## Which pressure brings the band gap of Se2C (rutile) to its target value

For Se2C (rutile) we set out to find the pressure at which its band gap reaches 2.173 eV, within 0.100 eV, by calculation with r2SCAN+rVV10 in VASP. The calculations could only be carried out at 0, 1.5, 3, 4.5 and 6 GPa, so the answer has to be read from these settings.

The search opened with a run at 0 GPa, which gave 2.393 eV. Since the first result was too high and had come from a setting at the edge of the range, every remaining candidate lay on a single side of it. The search moved to 3 GPa, and this run gave 1.524 eV.

Since the results at 0 GPa and 3 GPa bracket the target, the next run was placed at 1.5 GPa, in between, and gave 1.850 eV. With the neighbouring settings 0 GPa and 1.5 GPa bracketing the target of 2.173 eV but neither result within the tolerance, the search concluded without success. Of the two, 0 GPa came nearest, at 2.393 eV. Linear interpolation between them gives an estimate of about 0.6 GPa.